The search covers 12 crystals of space group P3m1 and stops at one whose Fermi velocity is 3.08 ×10⁵ m/s, within 0.10 ×10⁵ m/s. Calculations use PBE in FLEUR, one candidate per run. These calculations start from structures relaxed with another method, PBEsol. Each candidate's mean atomic mass is available in advance and appears in the table below.

\begin{tabular}{lr}
\hline
candidate & mean atomic mass (u) \\
\hline
MnNiPt & 102.9 \\
EuSiSb2 & 105.9 \\
InAgAuSn & 134.6 \\
Hg2BiI & 184.3 \\
TiSnTe & 98.1 \\
TiWN & 81.9 \\
HfWN & 125.4 \\
VMoSiC & 46.7 \\
ZrWN & 96.4 \\
TaSiC2 & 58.3 \\
NbVCO & 43.0 \\
CuRh & 83.2 \\
\hline
\end{tabular}

In crystals of space group P3m1, the Fermi velocity is mostly higher when the mean atomic mass is higher, as earlier results show. The search uses this trend to pick candidates.

1. Calculation of InAgAuSn comes first and gives 10.59 ×10⁵ m/s.
2. To lower the result, the search moves to a lower mean atomic mass, choosing NbVCO (43.0 u). Its result is 3.06 ×10⁵ m/s.

The value meets the target 3.08 ×10⁵ m/s within the tolerance, so this crystal is the result of the search.